# Search among crystals of space group Imm2 for a wanted minimum direct gap

The task was to find which of 10 crystals of space group Imm2 had a minimum direct gap of 1.912 eV, within 0.060 eV. The minimum direct gap was calculated with LDA in CP2K 2026.2 for one candidate at a time. Earlier calculations had given the volume per atom for every candidate. The values were as follows.

| candidate | volume per atom (Å³) |
|---|---|
| AlGa2P3 | 19.82 |
| AlGaInP3 | 21.43 |
| AlGaInAs3 | 23.95 |
| AlGaInSb3 | 29.88 |
| GaIn4P5 | 23.79 |
| Ge2N2O | 13.26 |
| GaB2P3 | 13.72 |
| ZnCdHgS3 | 22.46 |
| B3Sb2As | 15.98 |
| Sc2Al2GaP5 | 21.65 |

Previous results for crystals of space group Imm2 pointed to a smaller minimum direct gap in those with a larger volume per atom, and this served as the guide for the search.

The first candidate was AlGaInP3, whose minimum direct gap came out at 1.402 eV. Because the last result was too low, AlGa2P3, with a smaller volume per atom of 19.82 Å³, was calculated next and gave 1.872 eV. This crystal met the requirement, and no further candidates were checked.